Out of 9 crystals of space group R3m, the aim was to find one with an effective hole mass of 0.624 mₑ, allowing 0.020 mₑ. Candidates were calculated one after another with r2SCAN+rVV10 in the unnamed code. Earlier calculations had given the band gap for every candidate. These values are collected in the following table.

```
candidate   band gap (eV)
Si6PbC7               0.4
ZnInAsTe              0.7
In5As3P2              0.4
TaSbC2                1.0
As4Te3S3              0.3
Mg4CdSe2S3            2.7
ZrTiSn2O6             2.3
BiSbTe3               0.5
MoSeS                 0.9
```

For crystals of space group R3m, earlier results indicated that a larger band gap mostly went with a larger effective hole mass. We used this to choose among the candidates.

We began with In5As3P2 and obtained 0.084 mₑ. The value lay below the target, so the search moved to a larger band gap. For ZrTiSn2O6, with 2.3 eV, the calculation gave 0.726 mₑ. The last value exceeded the target, so TaSbC2, with its smaller band gap of 1.0 eV, was calculated next, giving 0.616 mₑ. The value was close enough to 0.624 mₑ, and the search stopped with this crystal.